To see at which isotropic strain ZrO2 (Pca2_1) attains a pressure of -6.8 GPa, within 0.5 GPa, we run a sequence of calculations with PBEsol in the unnamed plane-wave code. The calculations are limited to a fixed set of settings, namely -2.96, +1.13, +1.39 and +1.68 %, and no values in between are available.

The first calculation is done at +1.39 %. It gives -7.8 GPa. The value so far is too low. Since compressing the lattice raises the pressure, the next setting should lie on the side this indicates, and so we take +1.13 %, which gives -6.5 GPa. That meets the tolerance, and we can stop after two runs. An interpolation between the runs places exactly -6.8 GPa at roughly +1.190 %.